## Finding the biaxial strain in the (010) plane that gives FeAs (Pnma) a chosen maximum atomic spin moment

This section describes how I searched for the biaxial strain in the (010) plane at which the maximum atomic spin moment of FeAs (Pnma) equals 1.21 μB within 0.01 μB, with calculations at the PBE level in VASP. Only -2.4, -1.2, 0, +1.2 and +2.4 % can be used as settings.

A first run at −2.4 % results in 1.02 μB.
The value from the first run, taken at an end of the range, was too low. The settings left to try all lie on the same side of it. Of these, −1.2 % is next, with a result of 1.08 μB.
Drawing a straight line through the two most recent results puts the target at roughly +1.4 %. The nearest setting I can use is +1.2 %. It gives 1.21 μB.
This is within the tolerance of the target, so I stopped the search here.